### Finding the thickness of a film with (10-10) faces that gives ZrSiC2 (P6_3mc) the surface energy we want

So, for ZrSiC2 (P6_3mc): which thickness of a film with (10-10) faces brings its surface energy to 1.420 J/m², to within 0.020 J/m²? We'll work it out with r2SCAN, using VASP. We can only run it at 5.7, 8.5, 11.4 and 14.2 Å, so those are the settings to pick from.

We start at 11.4 Å and get 1.165 J/m². That's too low, and from one run we can't tell which way to go, so we try 8.5 Å. It gives 1.309 J/m². The last step went the right way but not far enough, so we go further, to 5.7 Å. That gives 1.433 J/m². That lands inside the tolerance around the target of 1.420 J/m², so we stop.